Among 8 crystals of space group P-6, we look for one with a density of states near the Fermi level of 0.375 states/eV per atom, within 0.020 states/eV per atom, calculating each candidate separately with LDA in GPAW. The crystal structures had been relaxed with r2SCAN before these calculations.

Each candidate is listed here with its mean atomic mass, which needs no new calculation.

```
candidate    mean atomic mass (u)
Pt6Si2Ge                    144.4
Zr6FeTeS                     84.8
TlPd6BBi                    118.1
Ti3Co3Si2Ge                  49.9
Ti3Co3SiGe2                  54.9
Hf3Co3Si2Ge                  93.5
Ti6FeTeS                     55.9
Hf6FeTeS                    142.9
```

For crystals of space group P-6, earlier results suggest that the mean atomic mass and the density of states near the Fermi level tend to move in opposite directions. Candidates with a higher mean atomic mass are therefore expected to have a lower density of states near the Fermi level.

The search begins with Zr6FeTeS. Its density of states near the Fermi level is 0.881 states/eV per atom. To bring the value down, the search moves to a higher mean atomic mass. With 144.4 u, Pt6Si2Ge is chosen, and it gives 0.211 states/eV per atom. The value falls short of the target, so the next choice is TlPd6BBi, whose mean atomic mass is lower at 118.1 u. Its result is 0.365 states/eV per atom. This crystal meets the target within the tolerance, which ends the search after three runs.